At which pressure does the mean nearest-neighbour distance of ZnAg6Sn (Pmm2) come to 2.8292 Å, within 0.0040 Å? Calculations with PET-MAD-S 1.6 in UPET 0.3.1 are used to answer this. Results can be obtained for 0, 2.5, 5 and 10 GPa, and for no setting in between or beyond.

A first run at 0 GPa yields 2.8672 Å.

The last result is too high. Given that pressure usually brings the atoms closer together, the search moves to 5 GPa. This setting yields 2.8213 Å.

Runs at 0 GPa and 5 GPa lie on either side of the target, so 2.5 GPa is tried in between, giving 2.8428 Å.

None of the available settings reaches 2.8292 Å within the tolerance. The target lies between the results of the adjacent settings 2.5 GPa and 5 GPa, and 5 GPa is the closer of the two at 2.8213 Å. Linear interpolation gives an estimate of about 4.1 GPa.